**Candidates among crystals of space group Cm that contain phosphorus for a chosen bulk modulus**

Among 15 crystals of space group Cm that contain phosphorus, one with a bulk modulus of 161.97 GPa (tolerance 6.00 GPa) is sought. The bulk modulus is calculated candidate by candidate using MACE-MPA-0 in MACE.

Each candidate's volume per atom is already known from earlier work and is given in the table below.

```
candidate	volume per atom (Å³)
Na2Mg2SbP	29.2
B4PN3	7.5
Ta3Nb2P5	15.5
Al3Ga2As3P2	22.3
B3AsP2	12.5
Ta3V3AsP5	14.8
GaInBP3	19.1
Zr2Hf4P5C	16.9
Al2Ga4Sb3P3	25.1
Al8In2Sb2As3P5	24.0
In4Sb2AsP	32.0
Ta5NbAs2P4	16.1
B3AsPN	10.6
CrWP4	14.0
Al5InAs5P	23.7
```

Among crystals of space group Cm that contain phosphorus, a larger volume per atom has mostly gone with a lower bulk modulus in earlier results. The search uses this to pick the next candidate.

First, B3AsPN is calculated: 195.66 GPa. The result exceeds the target, so a crystal with a larger volume per atom is needed. CrWP4, with 14.0 Å³, gives 155.66 GPa. The last two results, joined by a straight line, reach the target at a volume per atom of approximately 13.5 Å³. The next candidate is therefore B3AsP2 (12.5 Å³), giving 160.98 GPa. This is the crystal that matches 161.97 GPa, so the search finishes here.